### Search over pressure for a target lattice parameter b in SnGeSiC (Pmm2)

The aim is to find the pressure that brings the lattice parameter b of SnGeSiC (Pmm2) to 4.001 Å, within 0.004 Å. We answer this with PBEsol in Quantum ESPRESSO. The available settings are limited to 0, 5, 10 and 20 GPa.

The first run, at 0 GPa, gives 4.039 Å.

So far the result is too high. From physics, pressure usually shortens the lattice parameters. This points to 5 GPa, and the run gives 4.001 Å.

The search therefore ends after two runs, since the result falls within the tolerance.